Biaxial strain in the (0001) plane and the Fermi velocity of NiSb (NiAs type)

For NiSb (NiAs type), we look for the biaxial strain in the (0001) plane at which the Fermi velocity equals 5.64 ×10⁵ m/s within a tolerance of 0.05 ×10⁵ m/s. The answer is found by running PBEsol calculations in VASP at several settings. Because runs are possible only at -2, -1, 0, +1 and +2 %, any setting outside this list lies beyond what the data set can address.

A first calculation at -2 % returns 6.70 ×10⁵ m/s. The search began at one end of the settings, where the result turned out too high. Only one direction was left open after that, and the following run, at 0 %, gave 6.12 ×10⁵ m/s. Drawing a straight line through the two most recent results puts the target at about +1.7 %. The closest setting that can be used is +2 %, which gives 5.65 ×10⁵ m/s. With this the search was complete, since the result is within the tolerance.

Each run mentioned in this section appears in the table below, arranged in the order of execution.

\begin{tabular}{lr}
\hline
strain (\%) & mean Fermi velocity (×10⁵ m/s) \\
\hline
-2 & 6.70 \\
0 & 6.12 \\
2 & 5.65 \\
\hline
\end{tabular}